The problem is to find which of 13 films with (010) faces has an ionisation energy of 4.7 eV, within 0.1 eV. The ionisation energy is calculated with PBEsol in VASP 6.6.1, for one candidate at a time. Before these calculations, the structures were relaxed with a different method, PBE. For each candidate, the band gap has already been calculated. The table gives these values.

\begin{tabular}{lrrr}
\hline
candidate & crystal structure & film & band gap (eV) \\
\hline
AlIn4As5(010) & Cm & 8.6 Å & 0.9 \\
Si2P2O(010) & Cmc2\_1 & 12.7 Å & 1.0 \\
GaIn2SbAs2(010) & Imm2 & 13.1 Å & 0.4 \\
MgZn2O3(010) & – & 15 Å, Zn at the surface & 1.5 \\
ZrHfO4(010) & Pmmn & 3.6 Å & 3.7 \\
BeCd2Se2S(010) & Imm2 & 12.3 Å & 1.3 \\
Si2Sn(010) & Imm2 & 12.4 Å, H-capped & 0.5 \\
Ge2BiSbTe5(010) & Cm & 12.3 Å & 0.7 \\
Si7Ge(010) & Cmm2 & 4.7 Å, H-capped & 1.0 \\
Li4SiGeS6(010) & Cm & 17.7 Å & 2.3 \\
CaMgF4(010) & Cmmm & 14.3 Å & 5.7 \\
YTaO4(010) & P2/c & 16.6 Å & 4.1 \\
Ge2N2O(010) & Cmc2\_1 & 5.8 Å & 1.4 \\
\hline
\end{tabular}

Among films with (010) faces, a larger band gap has mostly gone together with a higher ionisation energy in earlier results. We use this tendency to choose among the candidates.

Starting with Si2Sn(010), we obtain 4.4 eV. As the result is too low, we proceed to AlIn4As5(010), whose band gap of 0.9 eV is larger. The calculation gives 5.0 eV. Assuming a straight-line relation between the last two results, we arrive at a band gap of about 0.7 eV. Taking Ge2BiSbTe5(010), at 0.7 eV the nearest remaining, we find 4.8 eV. The value is within the tolerance of the target, and this crystal is the one sought.